We search 12 crystals that contain iron for a net spin moment per atom of 1.12 μB, within 0.08 μB. Each candidate is calculated in turn with AM05 in Quantum ESPRESSO. The crystal structures were relaxed beforehand with r2SCAN.

The table below lists the density of states near the Fermi level of each candidate from earlier calculations.

\begin{tabular}{lrr}
\hline
candidate & structure & DOS within 0.2 eV of the Fermi level (states/eV per atom) \\
\hline
Sr2ZrFeO6 & Fm-3m & 0.37 \\
Fe3Co2Ni & P-3m1 & 1.21 \\
MnFeAs & P-62m & 0.60 \\
MnFeP & P-62m & 0.68 \\
Fe3Co2Pt & P-3m1 & 1.17 \\
MnFeSb & P-62m & 0.66 \\
MnFeBi & P-62m & 0.97 \\
Sr2HfFeO6 & Fm-3m & 0.38 \\
Fe2CoNi3Pt2 & Pmmm & 0.71 \\
FeCoPdPt & Pmmm & 0.85 \\
Sr2FeSnO6 & Fm-3m & 0.26 \\
AlInFe4B4 & Cmmm & 0.50 \\
\hline
\end{tabular}

The choice is guided by earlier results for crystals that contain iron. In these, the net spin moment per atom is mostly larger where the density of states near the Fermi level is higher. We start with MnFeSb, which gives 1.63 μB. Too high. Next is Sr2HfFeO6, whose density of states near the Fermi level is lower at 0.38 states/eV per atom. The result is 0.20 μB. Linear estimate: a density of states near the Fermi level of about 0.56 states/eV per atom. Nearest candidate left: MnFeAs, with 0.60 states/eV per atom. Result: 1.48 μB. From a straight line through the last two points, the target lies near a density of states near the Fermi level of 0.54 states/eV per atom. We take AlInFe4B4, at 0.50 states/eV per atom, and get 0.52 μB. The search stopped after four runs. According to the results and the search rule, the wanted density of states near the Fermi level lies between 0.50 states/eV per atom and 0.60 states/eV per atom. No untried candidate has a density of states near the Fermi level in this range. The closest result was 1.48 μB, for MnFeAs.